The aim here is to identify, among 10 crystals that contain lithium, a crystal whose minimum direct gap equals 1.914 eV within 0.070 eV. Candidates are calculated one after another with LDA in SIESTA. These calculations start from structures that had already been relaxed with PBEsol.

The table below gives the mean atomic mass of every candidate, which is known in advance.

```json
[
  {"candidate": "NaLi2H3 (P-3m1)", "mean atomic mass (u)": 6.6},
  {"candidate": "LiMg6GaO8 (P4/mmm)", "mean atomic mass (u)": 21.9},
  {"candidate": "Li4TiO4 (Cmcm)", "mean atomic mass (u)": 15.5},
  {"candidate": "Ba2LiAlO4 (P4/mmm)", "mean atomic mass (u)": 46.6},
  {"candidate": "Ba2LiScO4 (P4/mmm)", "mean atomic mass (u)": 48.8},
  {"candidate": "Li2CrO4 (Cmcm)", "mean atomic mass (u)": 18.6},
  {"candidate": "Li2TaNbO6 (R-3)", "mean atomic mass (u)": 38.4},
  {"candidate": "Ba2LiInO4 (P4/mmm)", "mean atomic mass (u)": 57.6},
  {"candidate": "Ba2LiGaO4 (P4/mmm)", "mean atomic mass (u)": 51.9},
  {"candidate": "Ca3Li3SbAsP (P-6)", "mean atomic mass (u)": 41.0}
]
```

The choice is guided by a trend in earlier results for crystals that contain lithium: those with a higher mean atomic mass mostly show a smaller minimum direct gap.

1. The first calculation, for Ba2LiInO4, gives a minimum direct gap of 1.836 eV.
2. This result is too low, so a crystal with a lower mean atomic mass is taken next: Ba2LiScO4, with a mean atomic mass of 48.8 u. It gives 1.868 eV.

This crystal is therefore the one sought, and the search ends.